Determination of the biaxial strain in its plane at which AsP (single layer) attains a prescribed minimum direct gap

The biaxial strain in its plane at which the minimum direct gap of AsP (single layer) attains 0.75 eV, to within 0.01 eV, is to be determined. For this purpose, calculations are carried out with PBEsol using PySCF 2.15.1. The settings open to calculation are restricted to -1.5, -0.75, 0, +0.75 and +1.5 %.

At 0 %, the first run yields 0.70 eV.

This value is too low. Since a single run does not show in which direction to proceed, a second run is made at +0.75 %. It gives 0.75 eV. Since this falls within the tolerance, the search is complete, two runs having been made.